### The band gap of AlGaSbP (Pmm2) and the shear strain between [010] and [001] needed to hit the target

My goal was a band gap of 0.226 eV for AlGaSbP (Pmm2), within 0.020 eV, by adjusting the shear strain between [010] and [001]. I did the calculations in GPAW at the PBE level. The atomic positions and cells were taken from a prior PBEsol relaxation. I can't choose the setting freely. The runs can be done at 0, +2.25, +4.5 and +6.75 % and at no other values.

At +6.75 %, the first result was 0.178 eV. The value from my first run was too low, and that run had used the last setting available in that direction. That left one side only, so I tried +4.5 % and got 0.291 eV. I could not find a setting within the tolerance. The target, 0.226 eV, lies between what I got for +4.5 % and for +6.75 %, which are next to each other in the list. +6.75 % is closer, with 0.178 eV, and linear interpolation suggests the target would be reached near +5.8 %.